Crystals that contain zinc screened for minimum direct gap

This section searches 9 crystals that contain zinc for a minimum direct gap of 1.987 eV, within 0.070 eV. Calculations are done individually with GPAW, using PBEsol+D3. All calculations used geometries relaxed beforehand with r2SCAN+D3(BJ).

Candidates and their known mean atomic masses:

| candidate | structure | mean atomic mass (u) |
|---|---|---|
| ZnH10C10I4N2 | P2_1/c | 27.08 |
| ZnCdH4O4 | P2/m | 24.58 |
| ZnSnTeSe | P-6m2 | 97.67 |
| ZnGeCl6 | C2 | 43.84 |
| ZnH10C10N2F4 | P2_1/c | 11.10 |
| ZnH10C10Br4N2 | P2_1/c | 20.12 |
| ZnSnO2 | P4mm | 54.02 |
| Zn2PI | P3m1 | 72.16 |
| ZnH10C10N2Cl4 | P2_1/c | 13.53 |

Earlier results for crystals that contain zinc show that those with a higher mean atomic mass mostly have a smaller minimum direct gap. This guides the choice of candidates. First run: ZnH10C10Br4N2, with a minimum direct gap of 1.555 eV. The result falls short of the target. The next candidate has a lower mean atomic mass: ZnH10C10N2F4 (11.10 u), which gives 2.527 eV. A straight line through the last two results puts the target at a mean atomic mass of about 16.11 u. Of the remaining candidates, ZnH10C10N2Cl4 comes nearest (13.53 u), and it gives 1.964 eV. This is the required crystal. The search is complete after three runs.